The search concerned TaWN2 (P-6m2): at which thickness of a film with (11-20) faces would its surface energy be 2.172 J/m², within 0.020 J/m²? It was carried out with PBE in Quantum ESPRESSO 7.5. Calculations could be performed at 4.4, 5.8, 7.3 and 8.7 Å, and at these settings alone.

A first run was made at 7.3 Å. It gave 2.125 J/m². The value was too low. Since one run alone did not indicate the direction, a second one followed at 4.4 Å, giving 2.439 J/m². With the target between the values at 4.4 Å and 7.3 Å, the search continued at 5.8 Å, in between, where it gave 2.177 J/m². This result met the target of 2.172 J/m² within the tolerance, which ended the search after three runs.

The complete record of runs, in the order in which they were made, is given in the following table.

```
thickness (Å)  surface energy (J/m²)
7.3                            2.125
4.4                            2.439
5.8                            2.177
```